The question for this entry: which of 8 sheets that contain tellurium has a minimum direct gap of 1.04 eV, within 0.02 eV? We calculate the minimum direct gap with rev-vdW-DF2 in VASP, one candidate at a time.

Earlier calculations give the mean nearest-neighbour distance for each candidate, as listed below.

<table>
<tr><th>candidate</th><th>form</th><th>mean nearest-neighbour distance (Å)</th></tr>
<tr><td>PbSb2Te4</td><td>parallel, Te over Te</td><td>3.0967</td></tr>
<tr><td>Sb2TeSe2</td><td>single layer</td><td>2.9224</td></tr>
<tr><td>W2Te3S</td><td>2 layers</td><td>2.5724</td></tr>
<tr><td>GeBiSbTe4</td><td>2 layers</td><td>3.0239</td></tr>
<tr><td>SnSb2Te4</td><td>turned 180°, Te over Sb</td><td>3.0764</td></tr>
<tr><td>MoTeSe</td><td>turned 180°, Te over a hollow</td><td>2.6098</td></tr>
<tr><td>W2Te3Se</td><td>single layer</td><td>2.6406</td></tr>
<tr><td>WMoTe4</td><td>single layer</td><td>2.7301</td></tr>
</table>

To pick candidates we lean on earlier results for sheets that contain tellurium: those with a larger mean nearest-neighbour distance mostly have a smaller minimum direct gap. For GeBiSbTe4, the first candidate, the minimum direct gap is 0.49 eV. To bring the value up we choose a smaller mean nearest-neighbour distance: MoTeSe has 2.6098 Å and gives 0.81 eV. That is too low, so next we take a crystal with a smaller mean nearest-neighbour distance: W2Te3S, whose mean nearest-neighbour distance is 2.5724 Å. It gives 1.05 eV. That is close enough to 1.04 eV, and this crystal is the one we were after.